## Volume per atom among crystals that contain lead

Out of 14 crystals that contain lead, which one has a volume per atom of 25.8 Å³ (within 0.8 Å³)? To find out, we calculated the volume per atom for the candidates one after the other, using SevenNet-0 in SevenNet 0.13.0. The table below lists the mean atomic mass of each candidate, which we already know.

<table>
<tr><th>candidate</th><th>structure</th><th>mean atomic mass (u)</th></tr>
<tr><td>PbSnS2</td><td>R-3m</td><td>98</td></tr>
<tr><td>HfTiPb2Se6</td><td>Pmm2</td><td>111</td></tr>
<tr><td>Li8PbO6</td><td>R-3</td><td>24</td></tr>
<tr><td>Pb3TeSe2</td><td>P2_1/m</td><td>151</td></tr>
<tr><td>BaRu2PbO6</td><td>P4/mmm</td><td>64</td></tr>
<tr><td>MgPb4Te2Se3</td><td>Cm</td><td>135</td></tr>
<tr><td>Pb5Te3Se2</td><td>C2/m</td><td>158</td></tr>
<tr><td>Sn3PbO8</td><td>Cmmm</td><td>58</td></tr>
<tr><td>PbF2</td><td>Pnma</td><td>82</td></tr>
<tr><td>FePdSnPb3</td><td>C2</td><td>150</td></tr>
<tr><td>Ba6Sr6Pb4SO3</td><td>Fmm2</td><td>113</td></tr>
<tr><td>V3Pb</td><td>Pm-3n</td><td>90</td></tr>
<tr><td>Zr2TiPb3O9</td><td>P3m1</td><td>66</td></tr>
<tr><td>GePb3Se4</td><td>P4/mmm</td><td>126</td></tr>
</table>

To pick candidates, we used a trend from earlier results for crystals that contain lead. There, a higher mean atomic mass mostly comes with a larger volume per atom. We started with HfTiPb2Se6, which gives 29.6 Å³. This is higher than we want, so we went to PbSnS2, whose mean atomic mass of 98 u is lower. We get 26.1 Å³. This matches 25.8 Å³ within the tolerance, so the search is over.